Goal: find the biaxial strain in the (001) plane at which HfTi3Si8 (C222) has a volume per atom of 14.205 Å³, within 0.040 Å³. We use PET-MAD-S 1.6 calculations in UPET 0.3.1. The data set covers -3.6, -2.4, -1.2 and 0 % and no other settings.

Run 1 is at −2.4 %. The result is 13.897 Å³. The value so far is too low. Since stretching a crystal usually gives it more volume, the next run uses −1.2 %. It gives 14.183 Å³. That is within the tolerance. In total the search took two runs.